Among 15 tantalum-doped crystals, we are looking for one with a substitution energy of 3.2 eV, within 0.2 eV. We compute the substitution energy for one crystal after another, using r2SCAN in the unnamed code. The table below lists the change in volume per atom for each candidate, taken from earlier calculations.

| candidate | crystal structure | defect | change in volume (%) |
|---|---|---|---|
| BaSi2 | CdI2 type | Ta-doped, cell of 27 atoms | -2.1 |
| MoSi2 | I4/mmm | Ta-doped, cell of 27 atoms | 0.9 |
| VIr | P4/mmm | Ta-doped, cell of 32 atoms | 1.1 |
| CaF2 | fluorite | Ta-doped, cell of 24 atoms | -1.4 |
| TiAu2 | I4/mmm | Ta-doped, cell of 27 atoms | 0.4 |
| NbVN2 | Pmm2 | Ta-doped, cell of 32 atoms | 1.5 |
| MoN | P6_3/mmc | Ta-doped, cell of 32 atoms | 0.5 |
| NbSiC2 | P3m1 | Ta-doped, cell of 32 atoms | 0.0 |
| W3Mo2N5 | Cm | Ta-doped, cell of 30 atoms | 0.3 |
| ZrHfSbAs | P6_3mc | Ta-doped, cell of 32 atoms | -0.8 |
| ReMoO6 | P4mm | Ta-doped, cell of 32 atoms | 1.6 |
| Ti3AlC | Pm-3m | Ta-doped, cell of 40 atoms | 0.3 |
| ThGa2 | P6/mmm | Ta-doped, cell of 24 atoms | -3.5 |
| Pt2W | Immm | Ta-doped, cell of 27 atoms | 0.5 |
| W3MoO12 | P4 | Ta-doped, cell of 32 atoms | 4.4 |

To choose the next candidate, we lean on earlier results for tantalum-doped crystals, which show that those with a larger change in volume per atom mostly have a lower substitution energy.

1. We begin with Ta-doped NbSiC2. The calculation gives -0.2 eV.
2. This is below the target. The next crystal is Ta-doped BaSi2, whose change in volume per atom of -2.1 % is smaller. It gives 3.2 eV.

This result is close enough to 3.2 eV, which makes it the crystal we were after.